Adjusting the strain along [001] under uniaxial stress to bring La2CuO4 (I4/mmm) to a target density

At what strain along [001] under uniaxial stress does the density of La2CuO4 (I4/mmm) reach 7.177 g/cm³, within 0.005 g/cm³? To be settled by PET-MAD-S 1.6 calculations in UPET. We are restricted to -1, 0, +1 and +2 %. Any other setting cannot be run.

At 0 % the result is 7.216 g/cm³. The result is too high, and stretching a crystal usually lowers its density. Moved to +1 % accordingly, which gives 7.180 g/cm³. Result at +1 % is 7.180 g/cm³, which is within tolerance. Stopping here, two runs in all.